Setting the maximum zone-centre phonon frequency without LO shift of ScAl3N4 (Pm-3m) by varying the pressure

Calculations with r2SCAN in the unnamed code are used to find the pressure at which ScAl3N4 (Pm-3m) has a maximum zone-centre phonon frequency without LO shift of 756.46 cm⁻¹, to within 2.00 cm⁻¹. No settings other than 0, 4, 8 and 12 GPa were considered in the runs.

The search is started at 0 GPa, which gives 723.97 cm⁻¹. Since the value at the extreme setting was already too low, the search is limited to the settings on one side. 4 GPa is tried next and gives 739.97 cm⁻¹. From the last two runs, a straight line suggests about 8.1 GPa. The closest setting available is 8 GPa, which yields 755.35 cm⁻¹. The target is thus met within the tolerance after three runs.